We search 10 crystals that contain caesium for a band gap of 3.4 eV, within 0.2 eV. Candidates are calculated one by one with RPBE in SIESTA. Earlier calculations give the formation energy of each candidate:

```
candidate   structure  formation energy (eV/atom)
Cs2BaHfS4       P-3m1                     -1.4484
Cs2BaTiS4       P-3m1                     -1.3439
Cs2LaAgCl6      Fm-3m                     -2.1126
Cs2LaTlCl6      Fm-3m                     -2.2263
Cs2BaZrS4       P-3m1                     -1.4829
CsC8             Fddd                     -0.1610
Cs2LiLaCl6      Fm-3m                     -2.3936
CsScMo2O8       P-3m1                     -2.4261
Cs6TeSF2        Fm-3m                     -1.8337
Cs2CdHgCl6      Fm-3m                     -1.6299
```

A guide for crystals that contain caesium: when the formation energy is higher, the band gap is mostly smaller. Earlier results show this.

The first candidate is Cs2BaHfS4. Its band gap comes out as 0.0 eV. Since the value is too low, the next candidate has a lower formation energy. That is CsScMo2O8, with -2.4261 eV/atom. Its result is 3.4 eV. So CsScMo2O8 is the answer, with 3.4 eV. In total, two runs were needed.